The biaxial strain in the (0001) plane at which BaSrPt10 (P6/mmm) reaches a given volume per atom

At which biaxial strain in the (0001) plane does the volume per atom of BaSrPt10 (P6/mmm) reach 18.703 Å³, within 0.050 Å³? Calculations with PET-MAD-S 1.6 in UPET answer this. We are restricted to the settings -2, -1, 0, +1 and +2 %, since these are the only ones for which calculations can be run.

We begin at +2 % and obtain 19.434 Å³. The value so far is too high. Since stretching a crystal usually gives it more volume, the next setting lies on the side that corrects this, and it is 0 %. It gives 18.953 Å³. A linear estimate from the last two runs places the target near -1.0 %. We take the nearest available setting, -1 %, and obtain 18.717 Å³. With this result inside the tolerance, the search is complete. It took three runs.